## Finding the strain along [100] under uniaxial stress that gives Y2Sc4AlN7 (Imm2) a chosen mean nearest-neighbour distance

The goal is a mean nearest-neighbour distance of 2.239 Å for Y2Sc4AlN7 (Imm2), with a tolerance of 0.001 Å. We vary the strain along [100] under uniaxial stress and calculate each case with PBE in VASP 6.6.1. Runs can only be made at 0, +1, +2 and +3 %.

We start at +3 %. The result is 2.256 Å.
Here the result is too high. Since stretching a crystal usually moves its atoms apart, we can tell where to look rather than guess. The next run uses +2 %, and it yields 2.252 Å.
The direction was right and the step too short. A run further on, at +1 %, gives 2.247 Å.
The last two runs define a straight line. It meets the target at about −0.6 %, so we take the nearest setting, 0 %. The result is 2.240 Å.
We are now within the tolerance, and the search is complete.